For Sc2Al3In2N7 (R3m), we searched for the biaxial strain in the (0001) plane that brings the mean nearest-neighbour distance to 2.11 Å, allowing a deviation of 0.01 Å, using PBEsol as implemented in VASP 6.6.1. Runs are available at -3, -1.5, 0, +1.5 and +3 % and at no other settings.

Our first calculation was done at 0 %. It yields 2.15 Å.

The value so far is too high. Since stretching a crystal usually moves its atoms apart, the next run moved to -1.5 %, which gave 2.13 Å.

The linear estimate based on the last two runs is about -3.0 %. Running at -3 %, the nearest setting on offer, gives 2.11 Å.

This is close enough to 2.11 Å to satisfy the tolerance, and the search stops at this point.

The table below lists all of the runs described above, in the order in which they were carried out.

\begin{tabular}{lr}
\hline
strain (\%) & mean nearest-neighbour distance (Å) \\
\hline
0 & 2.15 \\
-1.5 & 2.13 \\
-3 & 2.11 \\
\hline
\end{tabular}